### Search over share of Na replaced by Li for a target mean nearest-neighbour distance of Na (hcp)

I searched for the share of Na replaced by Li that gave Na (hcp) a mean nearest-neighbour distance of 3.04 Å within 0.03 Å, calculating each setting with PBEsol in VASP 6.6.1. The calculations could only be run at 0, 33.3, 83.3 and 100 %.

My first run was at 33.3 %. It gave 3.35 Å. The value was above the target, but a single run gave no direction, so I tried 0 % as well. That gave 3.72 Å.

Drawing a straight line through the last two results put the target at roughly 61 %, so I ran the closest available setting, 83.3 %. It gave 3.13 Å. From a linear estimate based on the last two runs, the target lay at about 96 %. I used 100 %, the nearest setting available, and got 3.05 Å. The result was within the tolerance, which ended the search after four runs.